# Screening of crystals that contain bismuth by band gap

The task is to find a crystal with a band gap of 1.977 eV, within 0.030 eV, among 9 crystals that contain bismuth. Calculations run one by one with PBE in FLEUR. The crystal structures were relaxed beforehand with PBEsol. Known mean atomic mass of each candidate:

<table>
<tr><th>candidate</th><th>mean atomic mass (u)</th></tr>
<tr><td>KMgBi (P4/nmm)</td><td>90.8</td></tr>
<tr><td>Li3Bi (Fm-3m)</td><td>57.4</td></tr>
<tr><td>AlFeBi2O6 (C2/m)</td><td>59.7</td></tr>
<tr><td>AlBiSb2 (P-4m2)</td><td>119.9</td></tr>
<tr><td>LiBiCl6 (R-3)</td><td>53.6</td></tr>
<tr><td>Sc2AlBiO6 (P-6m2)</td><td>42.2</td></tr>
<tr><td>DyPtBi (half-Heusler)</td><td>188.9</td></tr>
<tr><td>K2NbBiO6 (Fm-3m)</td><td>47.6</td></tr>
<tr><td>GaNi2Bi (Pmc2_1)</td><td>99.0</td></tr>
</table>

Earlier results for crystals that contain bismuth show a trend. Those with a higher mean atomic mass mostly have a smaller band gap. This guides the choice of the next candidate. The search starts with K2NbBiO6, which gives 0.510 eV. That is too low. Next comes a crystal with a lower mean atomic mass: Sc2AlBiO6, at 42.2 u. It gives 1.968 eV. This is the crystal the search was for. The search ends.